Matching a required band gap among films that contain gallium

Which of 12 films that contain gallium reaches a band gap of 1.68 eV, within 0.07 eV? Candidates are calculated one after another with PBE in GPAW. Earlier calculations provide the following mean nearest-neighbour distances for the candidates.

| candidate | crystal structure | film | mean nearest-neighbour distance (Å) |
|---|---|---|---|
| TaGaC2(11-20) | R3m | 8.6 Å | 2.005 |
| GaAlAs2(100) | Pmn2_1 | 6.1 Å | 2.466 |
| Cs2GaAgCl6(11-20) | P-3m1 | 11.1 Å | 2.617 |
| Ga5InAs6(010) | Cm | 12.4 Å | 2.498 |
| YGa2(11-20) | P6/mmm | 6.4 Å | 2.747 |
| TaNbGa6(010) | C2/m | 5.7 Å | 2.675 |
| Ga2SiSn(100) | – | 11 Å, Si at the surface | 2.722 |
| GaInSbAs(11-20) | P3m1 | 6.5 Å | 2.600 |
| AlGa4As5(010) | Cm | 8.2 Å | 2.475 |
| GaAs(001) | Pa-3 | 3.5 Å | 2.446 |
| GaAu(001) | Pnma | 16.1 Å | 2.642 |
| AlGa3SbAs3(11-20) | P3m1 | 6.2 Å | 2.498 |

Earlier results for films that contain gallium mostly pair a larger mean nearest-neighbour distance with a smaller band gap. The next candidate is chosen on that basis.

1. First run: GaInSbAs(11-20), giving 0.48 eV.
2. The value is too low. GaAs(001), whose mean nearest-neighbour distance is smaller at 2.446 Å, gives 1.70 eV.

The result lies within the tolerance, so the search stops at this crystal.